## The density of states near the Fermi level of HfN (rock salt) as a function of share of N replaced by C, and where it hits the target

This search concerns HfN (rock salt): which share of N replaced by C gives a density of states near the Fermi level of 0.14 states/eV per atom, within 0.01 states/eV per atom? Each run is a PBE calculation in Quantum ESPRESSO. Only the settings 0, 33.3, 66.7 and 100 % are available, so the search is limited to these values.

At 66.7 %, the first result is 0.18 states/eV per atom.

Since the value is too high and one run cannot tell the direction, we also run at 33.3 %. The result is 0.25 states/eV per atom.

A linear estimate based on the last two runs gives 86 %. Next is 100 %, the closest available setting, with a result of 0.15 states/eV per atom.

This meets the target of 0.14 states/eV per atom within the tolerance. The search is complete.